Tuning the work function of FeNi (P4/mmm) by thickness of a film with (110) faces

The thickness of a film with (110) faces giving a work function of 4.617 eV ± 0.004 eV for FeNi (P4/mmm) is sought. Runs are made with r2SCAN in the unnamed plane-wave code. The calculations used structures previously relaxed with PBEsol. No settings other than 5.2, 7, 8.7 and 10.5 Å can be run.

The search begins at 7 Å, which gives 4.632 eV. Result too high. A second setting, 8.7 Å, is tested to fix the direction. It gives 4.614 eV. This is within the tolerance, and the search ends.